Here I determine, with PET-OMat-S calculations in UPET, the strain along [001] under uniaxial stress at which ScCuTeS (Pmm2) has a volume per atom of 22.029 Å³ within 0.020 Å³. Only the settings -3, -2, -1 and 0 % can be calculated here.

The first run, at 0 %, gives 22.183 Å³. So far the result is too high, and stretching a crystal usually gives it more volume. I therefore tried −1 % next and got 22.034 Å³. This is within the tolerance, so I stopped after two runs.